Using VASP with PBEsol, we search for the strain along [0001] under uniaxial stress that gives SrIn2P2 (P6_3/mmc) a band gap of 0.298 eV, accepting any result within 0.010 eV of this value. Within the present set of calculations, the setting can take only the values -1.5, 0, +1.5 and +3 %, and values in between are not accessible.

Starting at -1.5 %, we obtain 0.191 eV. The extreme setting used in the first run produced a value that was too low, which leaves only one side of the range open. The run with +1.5 % follows and gives 0.369 eV. The linear estimate from the last two runs places the target at roughly +0.3 %, so the next run is made at 0 %, the nearest setting available. It gives 0.291 eV. Since this falls inside the tolerance, the search ends, after three runs in total.